Our question concerns NiSi (Pnma): for which share of Ni replaced by Pt is its Debye temperature equal to 338.1 K, within a tolerance of 8.0 K? We answer it by calculation, using UPET with PET-OMat-S. It should be kept in mind that runs are possible at 0, 25, 50, 75 and 100 % and at no other settings.

We begin at 100 % and obtain 303.1 K. With the first run at an end of the range and its result too low, the remaining candidates lie on one side. 50 % is run next and gives 364.8 K. Assuming a straight line through the two most recent points, we expect the target at about 72 %. The run at 75 %, the nearest available setting, gives 333.0 K. Since this value is close enough to the target of 338.1 K, the search is complete. It took three runs.